Matching the density of SnS (Cmcm) to a target value through the biaxial strain in the (001) plane

For SnS (Cmcm), the biaxial strain in the (001) plane giving a density of 5.210 g/cm³ (within 0.010 g/cm³) is determined by a series of PBEsol runs in SIESTA 5.4.2. No settings other than 0, +1, +2 and +3 % were considered in the runs.

The search is started at +3 %, which gives 5.144 g/cm³. So far the value is too low. +2 % is tried next, since stretching a crystal usually lowers its density. It gives 5.212 g/cm³. The target is thus met within the tolerance after two runs.